We have 16 point defects in crystals that contain silicon. We want one with a substitution energy of 1.95 eV, give or take 0.10 eV. Each candidate is calculated separately with PET-OMat-S in UPET 0.3.1. Earlier calculations already give the change in volume per atom for each candidate. The table shows them.

```
candidate    crystal structure                      defect  change in volume (%)
ZnSiP2                   I-42d  Sb-doped, cell of 40 atoms                 2.257
Si5Ge7                    P3m1  As-doped, cell of 36 atoms                 0.737
NbSiC2                    P3m1  Sc-doped, cell of 32 atoms                 0.620
CdSiP2                   I-42d   V-doped, cell of 40 atoms                -0.892
Hf2MoSiC4                 P3m1  Ta-doped, cell of 32 atoms                -0.774
GeSiC2                   P-4m2   B-doped, cell of 32 atoms                 1.633
Si6GeSn5                  P3m1  Ga-doped, cell of 36 atoms                -1.342
Si9GeC2                     Pm   P-doped, cell of 24 atoms                 1.665
Si3GeO8                   Cmmm   B-doped, cell of 24 atoms                 1.695
Si5Ge                     Pmma   B-doped, cell of 48 atoms                -1.714
Si2GeC                    P3m1  Bi-doped, cell of 36 atoms                 1.974
TiSi                      Pnma  Cd-doped, cell of 32 atoms                 2.179
Si7Ge3                     R3m   P-doped, cell of 30 atoms                -1.080
TaSiC2                  P6_3mc  In-doped, cell of 32 atoms                 3.123
Zr3Ti3SiGe2              P-62m  As-doped, cell of 54 atoms                -0.150
Si3Ge12Sn                   Pm   P-doped, cell of 32 atoms                -0.635
```

We can lean on earlier results for point defects in crystals that contain silicon. In those, the substitution energy is mostly higher where the change in volume per atom is larger. So we pick candidates with that in mind.

We start with Ga-doped Si6GeSn5. The result is -0.08 eV. The result is too low, so the next change in volume per atom should be larger. Sc-doped NbSiC2 has 0.620 %. It gives -0.50 eV. The result for Sc-doped NbSiC2 moved away from the target. That goes against the rule of thumb. So the change in volume per atom is not all that matters. We fell short. So we pick In-doped TaSiC2, which has a larger change in volume per atom of 3.123 %. The result is 1.90 eV. That result falls inside the tolerance. The search ends here with this crystal, after three runs.